## Tuning the density of states near the Fermi level of Sr2TiRuO6 (P4/mmm) through the biaxial strain in the (001) plane

The density of states near the Fermi level of Sr2TiRuO6 (P4/mmm) depends on the biaxial strain in the (001) plane. We look for the biaxial strain in the (001) plane that gives 0.412 states/eV per atom, within 0.004 states/eV per atom. For this we run PBEsol calculations in the unnamed code. The runs are limited to -1.2, 0, +1.2 and +2.4 %.

The first run is at 0 %. It gives 0.349 states/eV per atom.

The result is below the target. We do not yet know the direction. A second run at +2.4 % gives 0.411 states/eV per atom. The result agrees with 0.412 states/eV per atom within the tolerance. The search ends after two runs.